The mean nearest-neighbour distance of CrGaFeCu (P4mm) is to be brought to 2.4486 Å, with a tolerance of 0.0040 Å, by varying the pressure. All values are obtained from PBE calculations in VASP. The settings at which a calculation may be performed are restricted to 0, 4, 8, 12 and 16 GPa.

The first run, at 0 GPa, gives 2.5331 Å. The next setting is fixed by the observation that pressure usually brings the atoms closer together. As the present value is too high, the run is made at 4 GPa. It gives 2.5077 Å. From a linear estimate based on the last two results, the target should be reached near 13.3 GPa. The run is therefore made at 12 GPa, the closest setting available, and 2.4652 Å is obtained. The linear estimate from the last two runs is about 15.1 GPa. Since 16 GPa is the nearest available setting, it is chosen, and it gives 2.4475 Å. The result agrees with the target within the tolerance, so the search is stopped after four runs.